Which strain along [001] under uniaxial stress gives KZnF3 (cubic perovskite) a mean nearest-neighbour distance of 2.1729 Å? The tolerance is 0.0009 Å. Runs with r2SCAN in GPAW 26.7.0 settle this. Only the settings -2.25, -1.5, -0.75 and 0 % are available for runs.

Starting at 0 % gives a value of 2.1905 Å.

The result up to now is too high. The relevant fact is that stretching a crystal usually moves its atoms apart. This points toward -1.5 %. At -1.5 % the value is 2.1788 Å.

Drawing a straight line through the last two results gives about -2.26 %. The closest setting available is -2.25 %. It yields 2.1731 Å.

This lies within the tolerance, and the search ends.